### Which of the crystals of space group P6_222 meets a set band gap

Which of 8 crystals of space group P6_222 has a band gap of 3.270 eV, within 0.200 eV? To answer this, LDA calculations in GPAW 26.7.0 were run for one candidate at a time. The crystal structures had been relaxed with PBE before these calculations. The table below gives the known mean atomic mass of every candidate.

\begin{tabular}{lr}
\hline
candidate & mean atomic mass (u) \\
\hline
SnO2 & 50.2 \\
GeO2 & 34.9 \\
NbGe2 & 79.4 \\
Mg2Ni & 35.8 \\
SiO2 & 20.0 \\
WPb2 & 199.4 \\
CO2 & 14.7 \\
TiO2 & 26.6 \\
\hline
\end{tabular}

For crystals of space group P6_222, earlier results indicated that the band gap was mostly smaller when the mean atomic mass was higher. Candidates were picked on that basis. The first calculation, for SnO2, returned 1.682 eV. Since the value fell short of the target, CO2 was chosen for its lower mean atomic mass of 14.7 u. Its result was 6.001 eV. A straight line through the two latest results set the target near a mean atomic mass of 37.1 u, so Mg2Ni, at 35.8 u, was calculated next. It gave 0.000 eV. A linear estimate from the last two results placed the target near a mean atomic mass of 24.3 u. The closest candidate left was TiO2, at 26.6 u, which gave 3.273 eV. It matched 3.270 eV within the tolerance, which identified it as the crystal looked for. The search took four runs.